Among 12 crystals of space group Cmmm, one is sought whose mean nearest-neighbour distance equals 1.95 Å to within 0.03 Å. Candidates are calculated in turn with PBEsol, using GPAW. The mean atomic mass is already known for each candidate and is listed below:

```
candidate	mean atomic mass (u)
SrPt3O6	76.9
CrPt5	171.2
TaAsO4	53.3
Fe2CoIr	90.7
InTl2Cl3	105.0
TiVO4	27.1
Ca3ZnF8	28.1
Na3BiO4	42.7
GeTeO4	44.0
HfSnSe4	102.2
Cu3Ag	74.6
Zr2InCoAu	110.6
```

Within crystals of space group Cmmm, earlier calculations show that a larger mean nearest-neighbour distance mostly accompanies a higher mean atomic mass. Candidates are chosen with this in mind.

Na3BiO4 is calculated first and gives 2.22 Å. Since the value is too high, TiVO4 is calculated next, its mean atomic mass (27.1 u) being lower. The result is 1.92 Å. The target is reached by TiVO4, with 1.92 Å. A total of two runs was needed.